Lattice parameter c of PtMoS4 (P2/m) as a function of pressure

This section searches for the pressure that gives PtMoS4 (P2/m) a lattice parameter c of 6.2365 Å, with a tolerance of 0.0006 Å. All runs use rev-vdW-DF2, as implemented in VASP 6.6.1. The available settings are limited to 0, 0.5, 1 and 2 GPa.

At 1 GPa, the first run yields 6.2318 Å.

The value so far is too low. Since pressure usually shortens the lattice parameters, the next setting is 0 GPa, which gives 6.2366 Å.

The result lies within the tolerance, so the search stops here.

By interpolation, the setting for exactly 6.2365 Å is about 0.021 GPa.